# Minimum direct gap among crystals that contain cadmium

The question addressed here is which of 15 crystals that contain cadmium has a minimum direct gap of 0.866 eV, within 0.080 eV. The minimum direct gap is calculated for one candidate at a time with WC in SIESTA 5.4.2. Structural relaxation preceded these calculations and was performed with r2SCAN. The candidates and their known values of the mean atomic mass are presented in the following table.

```json
[
  {"candidate": "Cd5Te3Se2", "structure": "Cm", "mean atomic mass (u)": 110.3},
  {"candidate": "Cd2Pb3Se5", "structure": "C2/m", "mean atomic mass (u)": 124.1},
  {"candidate": "Mg2Cd6Se5S3", "structure": "Cm", "mean atomic mass (u)": 75.9},
  {"candidate": "MgZn2CdS4", "structure": "P3m1", "mean atomic mass (u)": 49.5},
  {"candidate": "Mg2Cd2Te3S", "structure": "Pmm2", "mean atomic mass (u)": 86.0},
  {"candidate": "MgZn2CdS4", "structure": "Amm2", "mean atomic mass (u)": 49.5},
  {"candidate": "Zn2Cd3Se5", "structure": "R3m", "mean atomic mass (u)": 86.3},
  {"candidate": "Al4CdO7", "structure": "C2/c", "mean atomic mass (u)": 27.7},
  {"candidate": "Cd6TeS5", "structure": "C2", "mean atomic mass (u)": 80.2},
  {"candidate": "HfCdO3", "structure": "I4/mcm", "mean atomic mass (u)": 67.8},
  {"candidate": "LaCdPO", "structure": "R-3m", "mean atomic mass (u)": 74.6},
  {"candidate": "CdTiO3", "structure": "I4/mcm", "mean atomic mass (u)": 41.7},
  {"candidate": "Mg2ZnCd3S6", "structure": "P2/m", "mean atomic mass (u)": 53.6},
  {"candidate": "ZnCdSiGeO6", "structure": "R3", "mean atomic mass (u)": 37.4},
  {"candidate": "MgCd2S3", "structure": "Pmn2_1", "mean atomic mass (u)": 57.6}
]
```

In crystals that contain cadmium, a higher mean atomic mass has usually been associated with a smaller minimum direct gap. This observation, limited to crystals that contain cadmium, guides the order in which candidates are examined. The initial candidate, Zn2Cd3Se5, gives a value of 0.629 eV. Since the value falls short of the target, the search turns to a crystal with a lower mean atomic mass, namely Cd6TeS5 (80.2 u). The result is 0.845 eV. This crystal is therefore the one sought, and the search concludes.